## Steering Fe2NiPt (Cmmm) towards a target volume per atom through the biaxial strain in the (010) plane

The question is simple: for which biaxial strain in the (010) plane does the volume per atom of Fe2NiPt (Cmmm) come to 12.29 Å³, within a margin of 0.02 Å³? Calculations with PBEsol in GPAW 26.7.0 supply the answer. The calculations can only be run at a fixed set of settings, however: -3, -2, -1 and 0 %.

At -1 %, the starting point, the result is 12.17 Å³. Because stretching a crystal usually gives it more volume, a value that is too low points towards 0 %. Running that setting yields 12.30 Å³. Close enough to the target of 12.29 Å³, that result ends the search.